## Among crystals that contain arsenic, a crystal with a given longitudinal speed of sound

Here 15 crystals that contain arsenic are searched for a longitudinal speed of sound of 6.9 km/s, within 0.2 km/s, with one candidate at a time calculated by PBEsol in Quantum ESPRESSO 7.5. The table below lists the mean atomic mass, already known, for each candidate.

```
candidate            mean atomic mass (u)
B2AsP (P-4m2)                       31.88
BaSrCd4As4 (C2/m)                   97.43
B3SbAs2 (P3m1)                      50.67
TaSiAs (P4/nmm)                     94.65
Al2GaSb2As (I-4m2)                  73.69
KHgAs (P6_3/mmc)                   104.87
Al3GaSb2As2 (P-4m2)                 68.00
BaZnAsF (P4/nmm)                    74.16
AlIn3As4 (P-43m)                    83.89
NaZnAs (P4/nmm)                     54.43
NiAs (NiAs type)                    66.81
Al3As2N (Cmc2_1)                    40.80
Sr3AsBr3 (Pm-3m)                    82.50
Al3B2As3P2 (R3m)                    38.93
B3SbAsP (Imm2)                      43.35
```

Among crystals that contain arsenic, a higher mean atomic mass has mostly gone with a lower longitudinal speed of sound in earlier results, and this guides the search.

The first candidate is Sr3AsBr3, and its longitudinal speed of sound comes out as 3.8 km/s. The value falls short, so the choice falls on a lower mean atomic mass: Al3As2N (40.80 u) yields 6.6 km/s. Taking a straight line through the last two results, a mean atomic mass of about 36.33 u should meet the target. This makes Al3B2As3P2, at 38.93 u, the next choice, and it gives 6.8 km/s. The crystal thus meets the target within the tolerance, and the search ended.